Using PBEsol in VASP 6.6.1, the share of Ga replaced by In was adjusted from run to run to bring the static permittivity of Ga2O3 (R-3c) to 15.00, within 0.01. The available settings are limited to 0, 25, 50 and 75 %.

Starting at 50 %, the value obtained is 14.88.

Too low so far. To establish the direction, a second point is taken at 25 %, which yields 14.97.

That moved towards the target without reaching it. Going further, to 0 %, yields 15.00.

The value is accepted, being within the tolerance, and the search ends.